Calculations with GPAW 26.7.0, using PBEsol, are performed candidate by candidate in order to find which of 13 films with (10-10) faces has a surface energy of 0.418 J/m², within 0.100 J/m².

Earlier calculations give the mean nearest-neighbour distance of each candidate, as listed in the table below.

```
candidate           crystal structure    film  mean nearest-neighbour distance (Å)
NbC(10-10)                  NiAs type  10.7 Å                                2.178
BaSr2O3(10-10)                  P-3m1   9.6 Å                                2.389
KSnAs(10-10)                   P6_3mc  10.7 Å                                2.865
Ga6SbAs5(10-10)                  P31m  12.1 Å                                2.459
YGaPb(10-10)                    P-62m  19.9 Å                                2.846
Pb3Te2Se(10-10)                 P-3m1   7.7 Å                                2.954
ZrHf2C3(10-10)                  P-3m1  11.3 Å                                2.212
Sc2In(10-10)                 P6_3/mmc  12.9 Å                                2.925
MgSn2Br6(10-10)                 P-31m  18.5 Å                                2.726
Li2Mg3Au(10-10)                 P-3m1  16.1 Å                                2.766
Zr2HfN3(10-10)                  P-3m1  11.1 Å                                2.165
In(10-10)                         hcp  14.5 Å                                3.199
AlGa3In2As6(10-10)               P31m  18.4 Å                                2.478
```

Which candidate to try is decided with reference to films with (10-10) faces, for which earlier work shows that a larger mean nearest-neighbour distance is mostly accompanied by a lower surface energy.

Starting with Li2Mg3Au(10-10), one obtains a surface energy of 0.909 J/m². To lower the result, a candidate with a larger mean nearest-neighbour distance is needed, and Sc2In(10-10) (2.925 Å) is calculated next, giving 1.419 J/m². Against expectation, Sc2In(10-10) lies further from the target than before, which shows that the mean nearest-neighbour distance alone does not decide the outcome. We proceed with the search. As the result exceeds the target, the next candidate should have a larger mean nearest-neighbour distance. In(10-10), with 3.199 Å, yields 0.412 J/m². This is the crystal that was looked for, and no further candidates need be examined.